# The longitudinal speed of sound of crystals of space group Cm and the search for a given value

The question was which of 9 crystals of space group Cm has a longitudinal speed of sound of 6.27 km/s, within 0.08 km/s. The longitudinal speed of sound had to be calculated with MACE-MPA-0 in MACE for one candidate at a time. The table below lists the volume per atom of each candidate, as known from earlier calculations.

```
candidate    volume per atom (Å³)
GaB5Sb2As4                  16.80
In3SbAs2                    31.83
Al2InBAs4                   22.64
AlSbP2                      24.16
NiPd2RuSi8                  15.25
Y2Al3GaN6                   13.11
VAlMoGe3                    15.11
TaW2N3                      10.22
Si3Ge2Sn3C4                 16.73
```

Earlier results for crystals of space group Cm show that those with a larger volume per atom mostly have a lower longitudinal speed of sound. I used this to guide the choice of candidates.

The search began with NiPd2RuSi8, which gave 5.23 km/s. Since this falls short of the target, I turned to a crystal with a smaller volume per atom, namely TaW2N3 (10.22 Å³), and obtained 6.20 km/s. This is the crystal I was looking for, so the search ends here.